### Screening crystals that contain oxygen by density

Using PBE in CP2K, we calculate the density of 10 crystals that contain oxygen one at a time until one lies within 0.080 g/cm³ of 5.254 g/cm³.

Each candidate's mean atomic mass is already available. The table lists it.

```
candidate                 mean atomic mass (u)
Li2TaNbO6 (P4/m)                         38.37
K3Ta2NbO9 (P4/mmm)                       47.74
TiAl2PbO6 (Imm2)                         40.50
LaScAl2O6 (I-42m)                        33.38
Ba2BiSbO6 (R-3)                          70.14
NaSr3SbO6 (R-3c)                         45.78
ZrTiO4 (P-3m1)                           33.85
CdCoO2 (P4/mmm)                          50.84
YTiO3 (cubic perovskite)                 36.95
CrW2O9 (Cmmm)                            46.97
```

The search is guided by earlier results for crystals that contain oxygen: where the mean atomic mass is higher, the density is mostly higher too.

We start with Ba2BiSbO6 and obtain a density of 6.975 g/cm³.

This is too high, so the next candidate has a lower mean atomic mass: CdCoO2, with 50.84 u. It gives 7.062 g/cm³.

CdCoO2 does not follow the rule of thumb: its result lies further from the target. Other factors besides the mean atomic mass matter, so we continue. Since the value is above the target, the next choice is YTiO3, whose mean atomic mass is lower at 36.95 u. The result is 5.213 g/cm³.

With this result the target of 5.254 g/cm³ is met, and the search among the crystals is complete.